For ScN (rock salt), the question was which pressure would bring the density to 4.88 g/cm³, within 0.02 g/cm³. Runs with LDA in CP2K were made to settle it. Calculations were limited to the settings 0, 5, 10, 15 and 20 GPa.

The first run, at 10 GPa, gave 4.69 g/cm³.

The result so far was too low. Since pressure raises the density, the next run used 20 GPa, which gave 4.87 g/cm³.

The value was within the tolerance of the target, which ended the search.